Here the question is at which biaxial strain in the (0001) plane the maximum zone-centre phonon frequency without LO shift of GaAs (wurtzite) comes to 358.4 cm⁻¹ (within 0.8 cm⁻¹). Calculations with Tersoff in LAMMPS provide the answer. Runs are available at -1.5, -0.75, 0, +0.75 and +1.5 % and at no other settings.

A first run at 0 % returns 349.4 cm⁻¹. Since the result is too low and one run alone does not show the direction, a second run followed at +0.75 %. It yields 345.8 cm⁻¹. From a straight line through the last pair of results, the target should be reached near -1.88 %. The nearest setting available to us is -1.5 %, and it yields 358.1 cm⁻¹. This is within the tolerance of the target value, so the search ends here after three runs.

The following table brings together each of these runs in the order they were made.

```
strain (%)  max. phonon at Γ, no LO shift (cm⁻¹)
0                                          349.4
0.75                                       345.8
-1.5                                       358.1
```